The task: find the biaxial strain in the (001) plane at which MgCd2SnO4 (Pmm2) has a mean nearest-neighbour distance of 2.101 Å, within 0.001 Å. We calculate with PBE in Quantum ESPRESSO. Here the calculation accepts only a few settings, namely -1.6, -0.8, 0, +0.8 and +1.6 %.

At 0 %, our first run yields 2.091 Å. The last value is too low, and stretching a crystal usually moves its atoms apart. So we step to +0.8 %, where the calculation returns 2.096 Å.

A straight line through the last two runs reaches the target at about +1.60 %. The nearest available setting is +1.6 %, which gives 2.101 Å. We are now within the tolerance, so no further run is needed. The search takes three runs in total.